# Finding the pressure at which NiSi (Pnma) reaches a target lattice parameter b

At which pressure does the lattice parameter b of NiSi (Pnma) reach 3.320 Å, within 0.001 Å? Calculations with r2SCAN in GPAW answer this. Calculations can be done at 0, 2, 4, 6 and 8 GPa and at no other setting.

The search begins at 0 GPa, with a result of 3.343 Å.

It is known that pressure usually shortens the lattice parameters. With the current value too high, the search continues at 2 GPa, which yields 3.337 Å.

The last two runs, joined by a straight line, point to about 7.7 GPa. At 8 GPa, the nearest setting available, the result is 3.320 Å.

This agrees with 3.320 Å to within the tolerance, and the search is complete.